For Ba2TiSnO6 (P4mm), I want the strain along [110] under uniaxial stress that puts the volume per atom at 13.699 Å³, within 0.010 Å³. The runs use PBEsol in VASP 6.6.1. My calculations cover -1.5, 0, +1.5 and +3 % and nothing else.

The run at -1.5 % comes first and gives 13.432 Å³.

The last result was too low. Since stretching a crystal usually gives it more volume, the target lies toward 0 %, and that run gave 13.515 Å³.

A linear estimate from the last two runs puts the target near +3.3 %, so I run at +3 %, the closest available setting. It gives 13.699 Å³.

It meets the target of 13.699 Å³ within the tolerance, so I made no further runs.

Here is the complete set of runs, in the sequence in which I performed them.

```
strain (%)  volume per atom (Å³)
-1.5                      13.432
0                         13.515
3                         13.699
```